# The share of Te replaced by Se that brings Ti2Te2C (I4/mmm) to the wanted lattice parameter c

You want to know what share of Te replaced by Se brings the lattice parameter c of Ti2Te2C (I4/mmm) to 11.430 Å, give or take 0.080 Å. I find out with rev-vdW-DF2 in VASP 6.6.1. I can run the calculations at 0, 25, 50, 75 and 100 % and at no other settings.

My first run is at 50 %. It gives 12.470 Å. Too high so far, and one point does not show which way to move. A second run at 0 % gives 13.052 Å.

Wrong direction, so 75 %, on the other side, is next. It gives 11.980 Å. The last step goes the right way but not far enough, so I move on to 100 %. It gives 11.469 Å. This lies within the tolerance, so I stop the search.